# Adjusting the biaxial strain in the (100) plane to reach a target minimum direct gap in AlCuSe2 (I-42d)

The task is to find the biaxial strain in the (100) plane at which AlCuSe2 (I-42d) has a minimum direct gap of 1.433 eV, within 0.008 eV. For this, calculations are made with SCAN+rVV10 in VASP 6.6.1. For the relaxation of the crystal structures, which was done before these calculations, r2SCAN had been used. It should be kept in mind that runs are possible at -2, -1, 0, +1 and +2 % and at no other settings.

The search is started at +2 %, where 1.335 eV is obtained. The search was started at an extreme setting, and the result came out too low. Only one direction is left open. With +1 %, the next run yields 1.375 eV. From the last two runs, a straight line gives about −0.4 % for the target. The closest available setting, 0 %, is chosen, and 1.415 eV is found. The value has moved towards the target, but not far enough. So the setting is moved further in the same direction, to −2 %, where 1.490 eV is obtained. The target is enclosed by the results at −2 % and 0 %. For this reason −1 %, between them, is tried next. It gives 1.454 eV. The search ends here without success. Between −1 % and 0 % there is no further setting, and the target of 1.433 eV is passed somewhere between their results, yet both lie outside the tolerance. 0 % gives the nearest value, 1.415 eV. Interpolating linearly, about −0.5 % would be needed.